**Finding the pressure that gives HfPtTe2Se2 (P2/m) a target lattice parameter c**

The lattice parameter c of HfPtTe2Se2 (P2/m) depends on the pressure, and the task is to find the setting at which it equals 6.64 Å within 0.01 Å. All calculations use r2SCAN+D3(BJ) in the unnamed code. Runs can be carried out only at 0, 1, 2 and 4 GPa, so the answer has to be found among these settings.

The initial run is made at 4 GPa and gives 6.55 Å.

So far the value is too low. Since pressure usually shortens the lattice parameters, the next setting should lie on the side that corrects this, and 2 GPa was chosen. It gave 6.64 Å.

This is within the tolerance, and the search ends here after two runs.